### Search over strain along [001] under uniaxial stress for a target volume per atom of Si2Ge (Cm)

The strain along [001] under uniaxial stress giving a volume per atom of 21.58 Å³ ± 0.01 Å³ for Si2Ge (Cm) is sought. Runs are made with PET-OMat-S in UPET 0.3.1. No settings other than -0.75, 0, +0.75 and +1.5 % can be run.

A first run at -0.75 % gives 21.33 Å³. Result so far: too low. It is known that stretching a crystal usually gives it more volume. Accordingly, +0.75 % was run next and gave 21.50 Å³. The linear estimate is about +1.46 %. Nearest setting: +1.5 %. Result: 21.58 Å³. The result lies within the tolerance of the target, so the search was ended after three runs.